Which of 10 crystals of two elements has a Young's modulus of 55 GPa, within 7 GPa? We calculated the Young's modulus with PBEsol in the unnamed code, one candidate at a time.

As a starting point, the table below lists the volume per atom of each candidate as obtained in earlier calculations.

```
candidate         volume per atom (Å³)
InSn (NiAs type)                  28.3
Nb7Ru (I4/mmm)                    16.9
Ni3N4 (Fd-3m)                      8.8
InI (Cmcm)                        34.6
CuRh3 (P-6m2)                     13.1
Si13Ge (R3)                       20.2
PdGe (Pnma)                       15.8
Nb5V2 (C2/m)                      16.3
In2Ru (Fddd)                      18.0
MgTe (NiAs type)                  25.8
```

For crystals of two elements, earlier results indicate that the Young's modulus is mostly lower where the volume per atom is larger. The search made use of this relation. We began with InSn, for which the Young's modulus is 25 GPa. The value lies below the target. The next candidate, MgTe, has a smaller volume per atom of 25.8 Å³ and gives 60 GPa. As this value matches the target within the tolerance, the search ends with this crystal, after two runs in total.